One candidate at a time, PET-MAD-S 1.6+D3(BJ) calculations in UPET 0.3.1 give the bulk modulus of 12 crystals that contain aluminium until one reaches 75.91 GPa, within 2.00 GPa. Below, the formation energy of each candidate, taken from earlier calculations.

```
candidate        structure  formation energy (eV/atom)
Al2SeS              P6_3mc                      −0.926
Al3In3As2P4             Cm                      −0.492
Al2Ga2InAs5            R3m                      −0.472
Al5Sb4As               I-4                      −0.287
AlGa3In2AsP5            P1                      −0.472
AlGaInSb3             P3m1                      −0.198
YSc4AlN6                Pm                      −2.029
Al2GaIn2As5             Pm                      −0.458
Al2GaIn9Te3Se9        P31m                      −0.603
AlB5PN5                 Cm                      −1.026
ScAlGa2Se6              R3                      −0.941
Al4AsP3         I2_12_12_1                      −0.683
```

In earlier results on crystals that contain aluminium, formation energies and bulk moduli mostly move in opposite directions: a higher formation energy, a lower bulk modulus. That guides the choice.

A first run on Al5Sb4As returns a bulk modulus of 55.22 GPa. To bring the value up, the next candidate has a lower formation energy: Al2GaIn9Te3Se9 (−0.603 eV/atom). It returns 27.91 GPa. Formation energy pointed one way, but the result for Al2GaIn9Te3Se9 went the other. The rule of thumb has limits. To bring the value up, the next candidate has a lower formation energy: AlB5PN5 (−1.026 eV/atom). It returns 79.22 GPa. The last two points suggest, on a straight line, a formation energy of about −0.999 eV/atom. With −0.941 eV/atom, ScAlGa2Se6 is the closest remaining choice, giving 75.48 GPa. With this result, the crystal sought is identified.